Using PBE in Quantum ESPRESSO 7.5, we look for the pressure at which the band gap of HfSn2Pb3O9 (P4/mmm) comes to 2.388 eV, with a tolerance of 0.040 eV. We can only run the calculations at 0, 2.5, 5 and 10 GPa.

At 0 GPa, our first run yields 1.679 eV. I start at one end of the range, and the result falls short. This leaves settings on one side only. With 5 GPa, the value becomes 2.046 eV. A linear estimate from the last two points puts the target at about 9.7 GPa. The closest setting available is 10 GPa, and it yields 2.381 eV. Since the value is within the tolerance, the search ends.